The task is to pick out, from 8 crystals that contain chromium, one with a formation energy of −1.9839 eV/atom within 0.0600 eV/atom. The candidates are calculated singly with rev-vdW-DF2 in VASP.

Earlier calculations already give the mean nearest-neighbour distance of each candidate, listed below.

```
candidate            mean nearest-neighbour distance (Å)
CrCoS2Br2 (Pmm2)                                   2.347
Zn3CrTl2Se4 (P-4m2)                                2.722
CrFeBr3Cl3 (R3)                                    2.401
CrNi2Se4 (P-42m)                                   2.282
TaNbCr2Se8 (Pm)                                    2.516
Cr2Cl3F3 (R3)                                      2.103
CrWO6 (Amm2)                                       1.721
CrSe2 (Fd-3m)                                      2.481
```

We lean on earlier results for crystals that contain chromium, in which a larger mean nearest-neighbour distance mostly goes together with a higher formation energy.

The search opens with CrFeBr3Cl3. Its formation energy is −0.9563 eV/atom.

Too high. Going to a smaller mean nearest-neighbour distance, we tried Cr2Cl3F3 (2.103 Å) and got −1.8993 eV/atom.

The result is above the target, so the next pick has a smaller mean nearest-neighbour distance. That is CrWO6, with 1.721 Å, and it gives −1.9464 eV/atom.

So this is the crystal we were looking for, and the search ends after three runs.